**Minimum direct gap of GaInCu2O4 (C2/m) as a function of pressure: locating a target value**

Using the unnamed code with PBE0, a series of runs is made to locate the pressure at which the minimum direct gap of GaInCu2O4 (C2/m) matches 2.99 eV to within 0.01 eV. Prior to these calculations, all structures had been relaxed using r2SCAN. The available runs are restricted to 0, 2.5, 5 and 7.5 GPa.

Starting at 0 GPa yields 2.90 eV. Next is 2.5 GPa, which gives 2.99 eV. It was chosen because the first run, at an extreme of the range, gave a value below the target, so only one side of the range was left to search. This is within tolerance of the target, so the search ends here.